Candidates are taken from 10 point defects in crystals that contain selenium and calculated one by one with VASP 6.6.1 at the PBE+D3(BJ) level, until one has a change in volume per atom within 0.20 % of −2.20 %. Values of the distance to the site's neighbours, known from earlier calculations, are:

```
candidate,crystal structure,defect,mean distance to neighbours (Å)
HfSeS,P2_1/m,"Te-doped, cell of 24 atoms",2.859
Sn2Te2SeS,P3m1,"Bi-doped, cell of 24 atoms",2.972
Sn4Se5S3,Pm,"Bi-doped, cell of 24 atoms",2.941
SnSeS,P3m1,"P-doped, +0.75% biaxial strain in the (0001) plane, cell of 27 atoms",2.601
Mo2Te2SeS,P3m1,25% Sb,2.843
NbWTe2Se2,P-6m2,"Ta-doped, cell of 24 atoms",2.777
Ga2In2Se3S,P3m1,"Zn-doped, cell of 32 atoms",2.450
Ti2Sn2SeS7,P3m1,"Bi-doped, cell of 36 atoms",2.688
TaNbSe2S2,P3m1,25% Br,2.647
WMo3SeS7,P3m1,"I-doped, cell of 48 atoms",2.772
```

Trend used for selection, valid for point defects in crystals that contain selenium: a larger distance to the site's neighbours usually goes with a larger change in volume per atom, according to earlier results.

1. The first candidate is Bi-doped Sn2Te2SeS. Its change in volume per atom is 2.48 %.
2. Since the value is above the target, TaNbSe2S2 with 25% Br is chosen for its smaller distance to the site's neighbours (2.647 Å). Result: 1.00 %.
3. Above target. A candidate with a smaller distance to the site's neighbours is taken: Zn-doped Ga2In2Se3S, distance to the site's neighbours = 2.450 Å, giving −2.07 %.

This crystal is the one that was looked for.